### VB2 (P6/mmm): solving for the biaxial strain in the (0001) plane at a given mean nearest-neighbour distance

Question: at which biaxial strain in the (0001) plane does the mean nearest-neighbour distance of VB2 (P6/mmm) reach 1.9186 Å, within 0.0020 Å? We answer it with calculations using PBE in VASP. The available settings are -3, -2, -1 and 0 %. There are no runs at any other setting.

At -2 %, the result is 1.8917 Å.

Current value: too low. The physics says that stretching a crystal usually moves its atoms apart, so the next setting is 0 %, and it yields 1.9197 Å.

This lies within the tolerance of the target, and the search is done.

Interpolated between the runs, the setting for exactly 1.9186 Å is about -0.08 %.